Tuning the band gap of ZrHf2Se3S3 (single layer) by strain along a shortest lattice vector under uniaxial stress

The aim of this series is to determine at which strain along a shortest lattice vector under uniaxial stress the band gap of ZrHf2Se3S3 (single layer) reaches 0.71 eV, within 0.01 eV. Calculations with PBE in GPAW with local orbitals are used to answer this. All calculations start from structures that had previously been relaxed with PBEsol. Calculations can be carried out only at the following settings: 0, +0.5, +1 and +2 %.

The initial run was made at +1 % and produced 0.65 eV. This value is too low, and a single run does not show in which direction to proceed. A second run was therefore made at 0 %, giving 0.56 eV.

A linear estimate from the last two results places the target at about +1.67 %. The run was made at +2 %, the closest setting available, and yielded 0.71 eV. The result is within the tolerance, so no further runs are required.